### Using the biaxial strain in its plane to reach a target film height for Nb2VMo3S12 (single layer)

The task: find the biaxial strain in its plane at which Nb2VMo3S12 (single layer) has a film height of 3.078 Å, give or take 0.006 Å. Calculations with PBE, run in the unnamed plane-wave code, will answer it. In this tutorial, the only settings we can run are -3, -1.5, 0, +1.5 and +3 %.

To begin, a run at +1.5 % yields 3.105 Å. Too high so far. One run is not enough to tell the direction, so the next calculation is at +3 %, giving 3.075 Å. That is within the tolerance of the target, so the search is finished.